The search covers 11 films with (100) faces and seeks an electron affinity of 3.55 eV, within 0.03 eV. The electron affinity of each candidate is calculated separately with PBEsol+D3 in SIESTA. The crystal structures used in these calculations had previously been relaxed with PBEsol.

For each candidate, the band gap is known from earlier calculations and is given below.

```
candidate          crystal structure    film  band gap (eV)
MgZn4S5(100)                     I-4   8.6 Å           1.78
GaInO3(100)                     C2/m  12.7 Å           1.73
Ga2AsP(100)                    P-4m2  13.7 Å           0.75
Na2MgCl4(100)                   Pbam   6.9 Å           4.35
Cd5Te3Se2(100)                 I-4m2   4.5 Å           2.00
ZnGeN2(100)                   Pna2_1  13.6 Å           1.18
CuBiS2(100)                     Pnma  15.4 Å           0.27
CaCdF4(100)                     C2/m  12.5 Å           4.41
AlGaAg2As2I2(100)                 C2  15.3 Å           0.57
Mg2HgTe2Se(100)                 Imm2   6.7 Å           1.84
AlB2N3(100)                    I-4m2   5.4 Å           1.92
```

Within films with (100) faces, earlier results link a larger band gap to a smaller value of electron affinity in most cases. The candidates are chosen accordingly.

The search starts with MgZn4S5(100), whose electron affinity comes out as 4.08 eV. The result lies above the target. The search therefore moves to Cd5Te3Se2(100), whose band gap is larger at 2.00 eV, and obtains 3.46 eV. The result lies below the target. The search therefore moves to Mg2HgTe2Se(100), whose band gap is smaller at 1.84 eV, and obtains 3.54 eV. At 3.54 eV, the result for Mg2HgTe2Se(100) satisfies the target, and the search ends here.